For InSbTe2Se (Imm2), we look for the biaxial strain in the (001) plane at which the volume per atom equals 29.17 Å³ within a tolerance of 0.05 Å³. The answer is found by running PBEsol calculations in VASP 6.6.1 at several settings. Runs can be carried out at -1.2, 0, +1.2 and +2.4 % and at no other settings.

The initial run is made at −1.2 % and gives 28.06 Å³. The result up to here was too low. Given that stretching a crystal usually gives it more volume, the appropriate next setting was 0 %, and it gave 28.43 Å³. A straight line through the last two runs reaches the target at about +2.4 %. The nearest available setting is +2.4 %, and the run there gives 29.15 Å³. This meets the target of 29.17 Å³ within the tolerance, and the search stopped after three runs in total.